**Tuning the mean nearest-neighbour distance of ReMoTe2S2 (Imm2) by biaxial strain in the (010) plane**

Using PBEsol in VASP 6.6.1, we look for the biaxial strain in the (010) plane at which the mean nearest-neighbour distance of ReMoTe2S2 (Imm2) comes to 2.483 Å, with a tolerance of 0.001 Å. We can only run the calculations at -1, 0, +1 and +2 %.

The search starts at +2 %, where the result is 2.492 Å. The current value is too high, and stretching a crystal usually moves its atoms apart. The next setting is therefore +1 %. It returns 2.487 Å.

Drawing a straight line through the last two results, we place the target at about +0.2 %. At 0 %, the nearest setting we can use, the result is 2.483 Å. The search stops here, with three runs in total, because this value matches 2.483 Å closely enough.